The task is to find the biaxial strain in the (001) plane that gives Zn2CdHgTe4 (Cm) a density of 6.308 g/cm³. The result may differ from the target by 0.006 g/cm³. Each run uses PBEsol in Quantum ESPRESSO 7.5. We can run calculations at the following settings only: -1, -0.5, 0, +0.5 and +1 %.

At 0 %, the first run gives 6.367 g/cm³. The current value is too high. From physics, stretching a crystal usually lowers its density. The search therefore moves to +0.5 %. This run gives 6.338 g/cm³.

The last two runs define a straight line. That line meets the target at about +1.02 %. The next run is at the nearest available setting, +1 %, and gives 6.310 g/cm³. The result lies within the tolerance. The search took three runs in total.